At which biaxial strain in the (001) plane does the mean nearest-neighbour distance of NbInS2O2 (P2_1) come to 2.1698 Å, within 0.0003 Å? I answered this with calculations using PBEsol in VASP 6.6.1. Only -1.6, -0.8, 0, +0.8 and +1.6 % can be used as settings.

The first run, at -0.8 %, gives 2.1631 Å. The value so far is too low. Since stretching a crystal usually moves its atoms apart, I moved to +0.8 %, which gave 2.1689 Å. The change was in the right direction but too small. Going further, to +1.6 %, gives 2.1696 Å. That is close enough to the target of 2.1698 Å, and no further runs were needed.